The question is at which thickness of a film with (11-20) faces the density of states near the Fermi level of TaVN2 (P-6m2) reaches 1.022 states/eV per atom, within 0.020 states/eV per atom. We answer it with PBE calculations in Quantum ESPRESSO 7.5. We can only run the calculation at a fixed set of settings, namely 4.3, 5.7, 7.2 and 8.6 Å.

Our first setting is 5.7 Å, and it gives 0.746 states/eV per atom. The result is too low. To find out which direction helps, we make a second run at 8.6 Å, which comes out at 0.655 states/eV per atom. Wrong direction. So we switch to the other side and try 4.3 Å, which gives 1.025 states/eV per atom. So the result falls within the tolerance, and the search is finished after three runs.